# Search over biaxial strain in the (001) plane for a target density of HfTiAl4O10 (Amm2)

The aim is a density of 4.94 g/cm³ for HfTiAl4O10 (Amm2), within 0.01 g/cm³, and the biaxial strain in the (001) plane needed for it is determined by calculation (r2SCAN, VASP 6.6.1). Runs are possible at -2.4, -1.2, 0, +1.2 and +2.4 % and at no other settings.

A first run was made at 0 %, giving 4.86 g/cm³. With the value so far being too low, the search is moved towards -1.2 %, because stretching a crystal usually lowers its density. This run gives 4.94 g/cm³. With 4.94 g/cm³ at -1.2 %, the target is reached within the tolerance after two runs.